The task is to find the biaxial strain in the (001) plane at which In3Bi2Sb (Pmm2) has a density of 8.02 g/cm³, to within 0.01 g/cm³. Calculations with PBE+D3, run in CP2K 2026.2, are used for this. The admissible settings are -2, -1, 0 and +1 %, and no values between them are computed.

A first calculation at +1 % gives 7.97 g/cm³. The current value is too low, and stretching a crystal usually lowers its density. Accordingly, 0 % is chosen next. It gives 8.02 g/cm³. The target is reached within the tolerance after two runs, and the search ends here.